Here are 11 films that contain iodine. We want one whose surface energy comes to 0.088 J/m², within 0.009 J/m². Candidates are calculated one after another with r2SCAN in VASP 6.6.1. Earlier calculations already give the mean nearest-neighbour distance of each candidate. The table below lists them.

| candidate | crystal structure | film | mean nearest-neighbour distance (Å) |
|---|---|---|---|
| Rb2ICl(110) | P4/mmm | 14.6 Å | 3.4830 |
| Cd2PI(11-20) | P3m1 | 4.3 Å | 2.5537 |
| RbKIBr(110) | P4/mmm | 13.8 Å | 3.4631 |
| NaI(001) | rock salt | 12.8 Å | 3.1847 |
| YTi2S4I(101) | P4/mmm | 4.1 Å | 2.4135 |
| Cs2TeI6(111) | Fm-3m | 20.1 Å | 3.2167 |
| Cs2ZrI6(111) | Fm-3m | 13.3 Å | 3.1394 |
| InI(001) | Cmcm | 4.7 Å | 3.1581 |
| ScCu2IN2(11-20) | P-6m2 | 6.5 Å | 2.0744 |
| CsTlICl(110) | P4mm | 6.8 Å | 3.1171 |
| RbAuI3(100) | C2/m | 5.9 Å | 2.8382 |

Earlier results for films that contain iodine show a pattern. Those with a larger mean nearest-neighbour distance mostly have a lower surface energy. That helps steer the search. The first calculation is for Cs2TeI6(111). It yields 0.065 J/m². That is too low, so the next candidate should have a smaller mean nearest-neighbour distance. The choice is Cs2ZrI6(111), whose mean nearest-neighbour distance is 3.1394 Å. It gives 0.061 J/m². With Cs2ZrI6(111), the value went the wrong way. The mean nearest-neighbour distance clearly does not tell the whole story. We continue. To raise the value, the next candidate is CsTlICl(110), with a smaller mean nearest-neighbour distance of 3.1171 Å. It gives 0.083 J/m². The result falls within the tolerance. This is the crystal the search set out to find.